**Finding a crystal with a chosen band gap among crystals that contain oxygen**

Here 12 crystals that contain oxygen are checked one at a time for a band gap of 6.063 eV, to within 0.100 eV, using PBE+D3 in CP2K 2026.2. The structures come from an earlier relaxation with PBE. The mean atomic mass of every candidate is already known and listed below.

| candidate | mean atomic mass (u) |
|---|---|
| CuGeO2 (Cmc2_1) | 42 |
| InAgO2 (R-3m) | 64 |
| AlGaIn2O6 (P-6m2) | 42 |
| Si2GeSnO8 (P3) | 31 |
| GeO2 (P4_12_12) | 35 |
| AlGaIn2O6 (Cm) | 42 |
| Mg2ZnCdO4 (I4/mmm) | 36 |
| Zn2Al2GaInO8 (C2/m) | 36 |
| SnSiO4 (P-42_1m) | 35 |
| GeO2 (P6_222) | 35 |
| In2Ge2O7 (Fd-3m) | 44 |
| SiO2 (P3_121) | 20 |

We can use a trend seen before in crystals that contain oxygen: a higher mean atomic mass mostly comes with a smaller band gap. It points to the next candidate.

The first candidate is Mg2ZnCdO4. Its band gap comes out at 0.478 eV. Since the result is too low, we turn to SiO2, which has a lower mean atomic mass (20 u). It gives 6.015 eV. This is the one. No further candidates are needed.